Objective: identify which of 10 crystals of three elements has a refractive index of 2.4, within 0.1. The refractive index is calculated for one candidate at a time with PBEsol in Quantum ESPRESSO 7.5. The candidates and their band gap, as obtained in earlier calculations:

| candidate | structure | band gap (eV) |
|---|---|---|
| BaTiO3 | R3m | 2.328 |
| Ga4AsP3 | P-4m2 | 1.295 |
| NbCu3Te4 | P-43m | 0.852 |
| BiSbO4 | C2/c | 2.692 |
| AlGa3P4 | Pmm2 | 1.468 |
| Cs2IF | P4/mbm | 3.159 |
| Cs3NaF4 | Pm-3m | 4.426 |
| SiGe3C4 | P-43m | 1.654 |
| Ba3PbSe4 | Pm-3m | 1.553 |
| Al3As2P | P3m1 | 1.253 |

Earlier results for crystals of three elements show that those with a larger band gap mostly have a lower refractive index. This guides the choice of candidates.

Starting with Al3As2P, the calculation yields a refractive index of 3.0. Above target. Selecting a larger band gap: BaTiO3, band gap 2.328 eV, result 2.4. The result agrees with the target of 2.4 within the tolerance. This crystal is therefore the one sought, found after two runs.